Which pressure gives TeBr2 (rutile) the volume per atom we want?

Using r2SCAN+D3(BJ) in VASP 6.6.1, I look for the pressure at which the volume per atom of TeBr2 (rutile) equals 38.805 Å³, within 0.400 Å³. I can only run the calculations at 0, 1, 2 and 4 GPa, so the answer must be picked from these settings.

At 2 GPa, the first result is 36.445 Å³. The value so far is too low. Since pressure lowers the volume per atom, I know which side to search on, and I try 1 GPa next. It gives 38.592 Å³. That is within the tolerance, which ends the search.